### Determination of the strain along [001] under uniaxial stress at which SrSnO3 (cubic perovskite) attains a given band gap

At what strain along [001] under uniaxial stress does the band gap of SrSnO3 (cubic perovskite) come to 0.960 eV? A result within 0.020 eV is accepted, and each run is made with PBE in Quantum ESPRESSO. It is assumed that runs are possible at -2, -1, 0, +1 and +2 % and at no other settings.

A starting value of 0.876 eV is obtained at +1 %. The value falls short of the target, but one run does not show which way to go. A further run at +2 % is made, and 0.800 eV is obtained. Drawing a straight line through the two most recent results places the target at about -0.1 %. The calculation is carried out at 0 %, the setting closest to this, giving 0.957 eV. This is within the tolerance, and the search is ended.